Finding the strain along [100] under uniaxial stress that gives Si2GeSnO8 (C2) a chosen uniaxial stress

At which strain along [100] under uniaxial stress does the uniaxial stress of Si2GeSnO8 (C2) reach 0.24 GPa, within 0.05 GPa? Calculations with r2SCAN in VASP 6.6.1 answer the question. Calculations are available only at -1.6, -0.8, +0.8 and +1.6 %.

The search begins at +1.6 %, which gives 0.47 GPa. The value found up to this point is too high. More stretching needs more tensile stress, so the search moves to +0.8 %, where the result is 0.24 GPa. This meets the target of 0.24 GPa within the tolerance, which ends the search.